The task is to find which of 13 crystals of three elements has a band gap of 4.66 eV, within 0.20 eV. The band gap is calculated for one candidate at a time, with mBJ in VASP. A prior relaxation with PBEsol provided the structures for these calculations. The mean atomic mass is known for all candidates. The table lists it.

| candidate | structure | mean atomic mass (u) |
|---|---|---|
| ZrHfO4 | Cmmm | 55.62 |
| LaAlO3 | Imma | 42.78 |
| MnZnSe2 | Cm | 69.56 |
| NaHgSb | P6_3/mmc | 115.11 |
| Pb5TeS4 | I4/m | 129.18 |
| Cd6SeS5 | P3m1 | 76.14 |
| SbAsO4 | I4_1/a | 43.45 |
| Ag3AuS2 | Ibam | 97.45 |
| AlIn3S4 | I-42m | 62.46 |
| KLiTe | P4/nmm | 57.88 |
| HfHgO3 | R-3c | 85.42 |
| ZnSnO3 | R32 | 46.42 |
| Ge3SnSe4 | Pm | 81.56 |

Among crystals of three elements, a higher mean atomic mass mostly goes with a smaller band gap. The search uses this to pick candidates.

1. A first calculation for Cd6SeS5 yields a band gap of 2.25 eV.
2. The value is below the target. The next candidate should have a lower mean atomic mass. LaAlO3 has 42.78 u, and it gives 4.51 eV.

The target of 4.66 eV is reached within the tolerance. This crystal is the answer, found after two runs.